Looking through crystals of space group P6/mmm for a set longitudinal speed of sound

Here are 12 crystals of space group P6/mmm. We want one whose longitudinal speed of sound comes to 5.226 km/s, within 0.080 km/s. Candidates are calculated one after another with MACE-MPA-0 in MACE 0.3.16. Previous work has computed the mean nearest-neighbour distance for each candidate. The table collects these values.

| candidate | mean nearest-neighbour distance (Å) |
|---|---|
| MgGa6Fe6 | 2.544 |
| GaIr3Ge2 | 2.572 |
| LaAl3Ag2 | 2.818 |
| LuAl5 | 2.780 |
| WB2 | 1.968 |
| YIr5 | 2.718 |
| GaRh3Ge2 | 2.550 |
| TaCo6Ge6 | 2.431 |
| CdCo6Ge6 | 2.449 |
| AlB2 | 1.938 |
| TaB2 | 2.009 |
| GaCo3Ge2 | 2.416 |

In earlier results for crystals of space group P6/mmm, those with a larger mean nearest-neighbour distance mostly had a lower longitudinal speed of sound. This rule shapes which candidate comes next. Starting with GaIr3Ge2, we get 4.713 km/s. The result falls short. We turn to a crystal with a smaller mean nearest-neighbour distance: CdCo6Ge6, at 2.449 Å. Its result is 5.247 km/s. The result falls within the tolerance. This is the crystal the search set out to find.